A maximum atomic spin moment of 4.083 μB, to within 0.100 μB, is sought among 11 crystals that contain sulfur. One candidate at a time is calculated with PBEsol in GPAW.

The table below lists the candidates together with their mean nearest-neighbour distance, as obtained in earlier calculations.

```
candidate          mean nearest-neighbour distance (Å)
NbCrS4 (Cmmm)                                   2.3278
MnCu2PbS4 (I-42m)                               2.3004
KMnAuS2 (I-4m2)                                 2.6987
V3S4 (C2/m)                                     2.3325
CaMn2S3 (P-3m1)                                 2.5914
Li2CoSnS4 (I-42m)                               2.3062
Sc2MnS3 (Immm)                                  2.5358
Co3PtSnS2 (R-3m)                                2.2734
VSnS4 (Cmmm)                                    2.3778
Co3Pb2S2 (R-3m)                                 2.3131
MnCdS2 (P3m1)                                   2.4197
```

In earlier results for crystals that contain sulfur, the mean nearest-neighbour distance and the maximum atomic spin moment mostly rise together: a larger mean nearest-neighbour distance is accompanied by a larger maximum atomic spin moment. The choice of candidates follows this trend. The first candidate is V3S4, and its maximum atomic spin moment comes out as 1.434 μB. Since the result is too low, a larger mean nearest-neighbour distance is required. The candidate CaMn2S3 (2.5914 Å) gives 4.112 μB. This crystal is accordingly taken as the one that was looked for, and no further crystals are examined.